At which biaxial strain in the (010) plane does the band gap of BiSBr (Pnma) reach 1.982 eV, within 0.010 eV? Calculations with PBE+D3(BJ) in VASP answer this. The available settings are limited to -2, -1, 0, +1 and +2 %.

The search starts at 0 %. The result is 1.901 eV.

The value is below the target. With one point the direction is unknown. A second run at −1 % gives 1.848 eV.

The step went the wrong way. Next is +1 %, on the opposite side. It gives 1.945 eV.

A straight line through the last two runs reaches the target near +1.8 %. The nearest available setting is +2 %, which gives 1.989 eV.

This is within the tolerance. The search ends.

The table lists each run described above, in order.

```
strain (%)  band gap (eV)
0                   1.901
−1                  1.848
1                   1.945
2                   1.989
```